## Tuning the biaxial strain in the (110) plane to reach a chosen strain normal to the plane for Zr2HfTiO8 (I-42m)

Using PET-OMat-S in UPET 0.3.1, we searched for the biaxial strain in the (110) plane at which the strain normal to the plane of Zr2HfTiO8 (I-42m) equalled 0.9 % within 0.2 %. Only -1.5, -0.75, +0.75 and +1.5 % were open to calculation, so the answer had to be chosen from among these values.

At +1.5 %, the first calculation gave −1.9 %. Given a value that was too low, and given that a crystal that is stretched in a plane usually gets thinner across it, the search moved to +0.75 %. The calculation returned −1.0 %.

The linear estimate from the last two runs was about −0.83 %. The closest setting available was −0.75 %, and it gave 1.0 %. This fell within the tolerance, so the search was complete after three runs.